Which of 10 crystals that contain oxygen has a band gap of 4.62 eV, to within 0.20 eV? To answer this, the band gap is calculated for individual candidates in turn, using r2SCAN in GPAW 26.7.0. The following table summarises the mean nearest-neighbour distance of the candidates, taken from earlier calculations.

| candidate | mean nearest-neighbour distance (Å) |
|---|---|
| ZrSnO3 (P4mm) | 2.0830 |
| Sc3Zn2InO8 (R-3m) | 2.0483 |
| KTaO3 (Pnma) | 2.0613 |
| LiAlO2 (P6_3/mmc) | 1.8107 |
| Ba2MgTeO6 (Fm-3m) | 2.1402 |
| Ru3WO8 (P2/m) | 1.9232 |
| Ba2SnPbO6 (P4/mmm) | 2.2540 |
| TiSiO4 (I-4) | 1.6557 |
| CaZnO2 (R3m) | 2.0281 |
| ZrGe2S2O4 (P1) | 1.8717 |

Previous results for crystals that contain oxygen suggest that a larger mean nearest-neighbour distance is mostly accompanied by a smaller band gap. The next candidate is chosen on this basis. For CaZnO2, the first candidate, the calculated band gap is 1.98 eV. To raise the result, the next crystal has a smaller mean nearest-neighbour distance: LiAlO2, at 1.8107 Å. Its calculation gives 4.45 eV. This is the crystal in question, and no further candidates are examined.